The task: find which of 12 titanium-doped crystals that contain carbon reaches a substitution energy of 0.604 eV, within 0.050 eV, calculating one candidate at a time with PBE in VASP 6.6.1. The table lists the distance to the site's neighbours of each candidate from earlier calculations.

| candidate | crystal structure | defect | mean distance to neighbours (Å) |
|---|---|---|---|
| TaSiC2 | P3m1 | Ti-doped, +1.5% biaxial strain in the (0001) plane, cell of 32 atoms | 2.07 |
| HfTaNbC3 | P-3m1 | Ti-doped, cell of 36 atoms | 2.25 |
| ZrTaC2 | R-3m | Ti-doped, cell of 28 atoms | 2.24 |
| Zr2HfCN2 | I4mm | Ti-doped, cell of 30 atoms | 2.28 |
| HfNbC2 | Pmmm | Ti-doped, +0.8% biaxial strain in the (100) plane, cell of 32 atoms | 2.25 |
| HfC | rock salt | Ti-doped, cell of 32 atoms | 2.28 |
| HfNb3C4 | R-3m | Ti-doped, cell of 32 atoms | 2.24 |
| YC2 | Immm | Ti-doped, +1% biaxial strain in the (100) plane, cell of 24 atoms | 2.52 |
| TaVC2 | R-3m | Ti-doped, cell of 28 atoms | 2.18 |
| ZrHfCN | P4/mmm | Ti-doped, cell of 32 atoms | 2.30 |
| Hf3TaC2N2 | R-3m | Ti-doped, cell of 32 atoms | 2.24 |
| ZrWC | P3m1 | Ti-doped, cell of 27 atoms | 2.18 |

Among titanium-doped crystals that contain carbon, a larger distance to the site's neighbours mostly goes with a higher substitution energy, according to earlier results. The search uses this. For Ti-doped TaVC2, the first candidate, the substitution energy is -0.840 eV. Too low. Moving to a larger distance to the site's neighbours, the next candidate is Ti-doped ZrHfCN (2.30 Å), which yields 0.586 eV. That meets the target of 0.604 eV, and the search stops after two runs.